Adjusting the share of P replaced by As to reach a required density of Cd2SiGeP4 (I-4)

The question is at which share of P replaced by As the density of Cd2SiGeP4 (I-4) reaches 5.139 g/cm³, within 0.050 g/cm³. This is answered by calculations with PET-OMAD-S in UPET. Only a fixed set of settings can be used for the runs, namely 0, 25, 50, 75 and 100 %.

A first calculation was made at 25 %, giving 4.621 g/cm³. Because the value lies below the target and the direction is unknown after one run, a run at 0 % followed. It gives 4.336 g/cm³. A straight line through the last two runs reaches the target at about 70 %. The nearest available setting is 75 %, which gives 5.114 g/cm³. The target of 5.139 g/cm³ is thus met within tolerance, and the search stops here.